**Finding the pressure that gives CaO (rock salt) the wanted maximum zone-centre phonon frequency without LO shift**

Using r2SCAN in the unnamed code, we look for the pressure at which CaO (rock salt) reaches a maximum zone-centre phonon frequency without LO shift of 326.7 cm⁻¹, allowing 3.0 cm⁻¹ either way. Runs can only be done at the following settings: 0, 4, 8 and 12 GPa.

At 0 GPa, the first calculation gives 284.0 cm⁻¹.

With the first run at one end of the range and its value too low, the remaining choices all lie on one side. Running 8 GPa gives 327.2 cm⁻¹.

This is close enough to the target of 326.7 cm⁻¹, which ends the search after two runs.